## Finding the biaxial strain in the (0001) plane that gives Cd2PI (R3m) a target strain normal to the plane

Here the goal is a strain normal to the plane of 0.5 % for Cd2PI (R3m), to within 0.1 %, by adjusting the biaxial strain in the (0001) plane. I did the calculations with PBE+D3(BJ) in SIESTA. Keep in mind that I can only compute at -1.5, -0.75, +0.75 and +1.5 %.

First I tried -1.5 %. That gives 0.9 %. So far the value is too high. We know that a crystal that is stretched in a plane usually gets thinner across it, so the next setting I tried was +0.75 %. It gave -0.4 %.

Fitting a straight line to the last two points puts the target near -0.81 %, so I ran the closest available setting, -0.75 %, and got 0.5 %. That meets the target within the tolerance, after three runs.

Here are all the runs I just described, in the order I made them:

```
strain (%)  normal strain (%)
-1.5                      0.9
0.75                     -0.4
-0.75                     0.5
```